You wanted to know at which biaxial strain in the (0001) plane B5As2P3 (R3m) has a minimum direct gap of 2.81 eV, to within 0.02 eV. I ran r2SCAN in VASP at several settings to find out. Runs are possible at 0, +1, +2 and +3 % and at no setting in between.

I started at 0 %, which gave 2.91 eV. After the first result came back too high at an end of the range, the search could only go one way. +1 % was next in line and returned 2.90 eV. Since the last step moved toward the target without reaching it, I continued to +3 % and got 2.56 eV.

The results at +1 % and +3 % bracket the target, so +2 % came next. That gave 2.80 eV. This lands close enough to the target of 2.81 eV, and the search ended after four runs. For exactly 2.81 eV, interpolating between the runs suggests roughly +1.90 %.